At what biaxial strain in the (111) plane does the volume per atom of FeNi3 (Cu3Au type) reach 11.27 Å³, within 0.03 Å³? Calculations with PBEsol in the unnamed plane-wave code answer this question. Calculations can be run only at the settings 0, +1.5, +3 and +4.5 %.

Starting at 0 %, we obtain 10.61 Å³.

The value so far is too low. It is known that stretching a crystal usually gives it more volume. The next setting is therefore +3 %, on the side this points to. It gives 11.06 Å³.

The last two runs define a straight line. It meets the target at roughly +4.4 %, so the next run is at +4.5 %. The value is 11.28 Å³.

This lies within the tolerance. The search ends here.